For AlAg2BS4 (I-4), we want a minimum direct gap of 2.72 eV (within 0.01 eV) and ask which biaxial strain in the (001) plane gives it. Calculations with r2SCAN in the unnamed plane-wave code were used to find out. The calculations could be done at -1.5, -0.75, 0, +0.75 and +1.5 % only.

The first run, at -0.75 %, gives 2.76 eV. Since this is too high and we do not yet know which way the value changes, we also ran -1.5 %, which gives 2.78 eV. A linear estimate based on the last two runs gives about +0.75 %. We ran +0.75 %, as close to that as possible, and obtained 2.72 eV. This is close enough to 2.72 eV, and we are done after three runs.